**Search among crystals of three elements for a specified value of the minimum direct gap**

Among 11 crystals of three elements, the one with a minimum direct gap of 1.533 eV, within 0.060 eV, is sought. The minimum direct gap is calculated for one candidate at a time with PBEsol+U in Quantum ESPRESSO 7.5. The mean nearest-neighbour distance of each candidate, known from earlier calculations, is listed in the following table.

\begin{tabular}{lrr}
\hline
candidate & structure & mean nearest-neighbour distance (Å) \\
\hline
Zn4Se3S & P-43m & 2.3863 \\
PbTiO3 & P4mm & 2.0244 \\
Zn2SeS & P-4m2 & 2.3625 \\
HfSiO4 & Cmmm & 1.8480 \\
ZrTiO4 & I-4m2 & 1.9838 \\
TiSiO4 & I-4m2 & 1.8006 \\
PbTiO3 & cubic perovskite & 2.1271 \\
PbTiO3 & R3m & 2.0160 \\
ScCuSe2 & I-42d & 2.4652 \\
Mg4ZnSe5 & I4/m & 2.6776 \\
Zr3HfO8 & P-43m & 2.0790 \\
\hline
\end{tabular}

The choice of the next candidate was guided by earlier results for crystals of three elements, according to which the minimum direct gap mostly falls as the mean nearest-neighbour distance rises.

Starting with Zn2SeS, a value of 1.638 eV is obtained. Since the value is too high, the search moves to a larger mean nearest-neighbour distance. For Zn4Se3S, with 2.3863 Å, 1.513 eV is obtained. This crystal is thus the one sought, and no further candidates were calculated. In total, two runs were made.